This memo reports a search among 11 crystals that contain aluminium for one with a formation energy of -1.232 eV/atom, to within 0.050 eV/atom. Candidates are calculated one after another with PBEsol using the unnamed plane-wave code.

From earlier calculations, the volume per atom of each candidate is:

```
candidate   structure  volume per atom (Å³)
YAlN2          P4/mmm                 11.94
Ta2Al5Ru       P4/mmm                 15.41
Al7Cu           Fm-3m                 15.39
AlGaIn2Te4       I222                 28.10
AlIn4Sb2P3         Cm                 27.53
AlInCO           P3m1                 14.14
Ti2AlPt          P3m1                 15.73
Al2CuAg          Pmmm                 14.64
Al5Cu            Pmmm                 15.20
Al5CuO8          Pmna                  9.25
YScAlGaN4          Pm                 13.13
```

For crystals that contain aluminium, earlier results link a larger volume per atom to a higher formation energy in most cases. The choice of candidates follows that trend.

First up is Ta2Al5Ru, at -0.211 eV/atom.

That is too high, so a crystal with a smaller volume per atom is next: Al5CuO8, with a volume per atom of 9.25 Å³. It gives -2.681 eV/atom.

A straight line through the last two results puts the target at a volume per atom of about 12.86 Å³. Of the remaining candidates, YScAlGaN4 comes nearest (13.13 Å³), and it gives -1.265 eV/atom.

Since this crystal fits, the search stops after three runs.